For Ba2ZrTiO6 (P4/mmm), which biaxial strain in the (110) plane brings the volume per atom to 13.76 Å³, within 0.01 Å³? Each trial is a PBE calculation in VASP. The available settings are -1.5, -1, -0.5 and 0 %. There are no runs at any other setting.

We start at 0 %. That gives 14.04 Å³. We know that stretching a crystal usually gives it more volume. With the current value too high, that points to -0.5 %, and the run there gives 13.95 Å³. A linear estimate from the last two runs gives about -1.56 %. The closest available setting is -1.5 %, and it gives 13.76 Å³. That is close enough to 13.76 Å³, within the tolerance, so the search ends after three runs.